The task is to find the strain along [11-20] under uniaxial stress at which BaNa2MgPNO8 (P3) has a minimum direct gap of 4.50 eV, within 0.01 eV, using rev-vdW-DF2 calculations in CP2K. Before these calculations, the crystal structures had been relaxed with PBE. Runs are possible at 0, +1.2, +2.4 and +3.6 %, and at no other settings.

The search opens at 0 %, with a result of 4.52 eV. With the first run at a limit of the range and its value too high, the remaining candidates all lie on one side. Trying +1.2 % next gives 4.46 eV. No available setting hits the target. Between the neighbouring settings 0 % and +1.2 %, the results bracket 4.50 eV without either being close enough. Of the pair, 0 % comes nearest, at 4.52 eV. Drawing a straight line between the two results suggests the target would be met at about +0.4 %.